Searching over pressure for a target mean nearest-neighbour distance in TiNi2RuSi8 (P2/m)

Our question: at what pressure does the mean nearest-neighbour distance of TiNi2RuSi8 (P2/m) reach 2.3483 Å, within 0.0010 Å? We answer it with PET-OMat-S calculations in UPET. Our choice is limited to 0, 2, 4 and 6 GPa. Any other setting is outside what we can compute.

Our starting point is 0 GPa. There the value is 2.3687 Å.

We are too high at the moment. Recall that pressure usually brings the atoms closer together. This points us to 2 GPa, which gives 2.3580 Å.

A linear estimate gives about 3.8 GPa. We pick 4 GPa, the closest available setting. The run gives 2.3481 Å.

This is within the tolerance, and the search ends. In total we made three runs.